We search among 13 crystals of space group P321 for a crystal with a band gap of 2.33 eV, within 0.20 eV. We calculate the band gap for one candidate at a time with PBEsol in VASP 6.6.1. For each candidate, the mean nearest-neighbour distance is known from earlier calculations, as the following table shows.

| candidate | mean nearest-neighbour distance (Å) |
|---|---|
| Ba3NbGa3Si2O14 | 1.86 |
| Ta3Nb2VN6 | 2.03 |
| TaNb5Co2S12 | 2.33 |
| NbMoN2 | 2.04 |
| Ba3VGa3Si2O14 | 1.85 |
| TiNbN2 | 2.04 |
| K3Sb2Cl9 | 2.71 |
| SnSiO4 | 1.75 |
| CaH12I2O6 | 1.20 |
| SiGeO4 | 1.67 |
| Si3SnC2 | 1.91 |
| Ba3TaGa3Si2O14 | 1.86 |
| ZrHfO2 | 2.16 |

The choice of candidates follows a trend seen in earlier results for crystals of space group P321. In these, a larger mean nearest-neighbour distance usually comes with a smaller band gap.

We start with TiNbN2 and obtain a band gap of 0.00 eV.

Since the result is too low, the next candidate has a smaller mean nearest-neighbour distance. SiGeO4 (1.67 Å) gives 3.82 eV.

A straight line through the last two results puts the target at a mean nearest-neighbour distance of about 1.81 Å. Of the remaining candidates, Ba3VGa3Si2O14 comes closest (1.85 Å) and gives 1.90 eV.

The result lies below the target, which points to SnSiO4 with its smaller mean nearest-neighbour distance of 1.75 Å. It yields 2.23 eV.

With this result inside the tolerance, the search identifies this crystal and concludes after four runs.